Choosing among crystals of space group P-4m2 by minimum direct gap

The task is to find, among 15 crystals of space group P-4m2, a crystal whose minimum direct gap is 3.2 eV. A deviation of 0.1 eV is allowed. The calculations use RPBE in GPAW 26.7.0, one crystal after another. The atomic positions and cells had already been relaxed with PBEsol.

The mean atomic mass is known in advance for each crystal. Here are the values.

```
candidate,mean atomic mass (u)
HgCdTe2,142.1
TaAlO4,45.3
LuTaO4,70.0
Hf3SnO8,65.2
YTaO4,55.6
ZrHf3O8,62.9
Hf3TiO8,59.3
Ga3InAs4,78.0
ScTaO4,48.3
LaTaO4,64.0
Ga3InP4,56.0
GaAlAs2,61.6
LiIn3As2Se2,82.4
Ga3InN4,47.5
MgZnTe2,86.2
```

Among crystals of space group P-4m2, a higher mean atomic mass mostly goes with a smaller minimum direct gap. This is known from earlier results, and it guides our choice.

1. For Ga3InN4, the first candidate, we get 1.0 eV.
2. The value falls short of the target. Next is TaAlO4, with a lower mean atomic mass, namely 45.3 u. The calculation gives 3.1 eV.

This crystal meets the target of 3.2 eV. We stop after two runs.